The biaxial strain in the (0001) plane is sought at which CaY2CrO6 (R-3) has a mean nearest-neighbour distance of 2.0144 Å, within 0.0020 Å, using calculations with PET-OMat-S in UPET. Runs could be performed at -3, -2, -1 and 0 % and at no other settings.

Starting at 0 %, the result is 2.0464 Å. It is known that stretching a crystal usually moves its atoms apart. As the current value is too high, the next run uses -2 % and gives 2.0249 Å. A straight line through the last two runs reaches the target at about -3.0 %. The nearest available setting, -3 %, gives 2.0134 Å. This lies within the tolerance, and the search ends after three runs.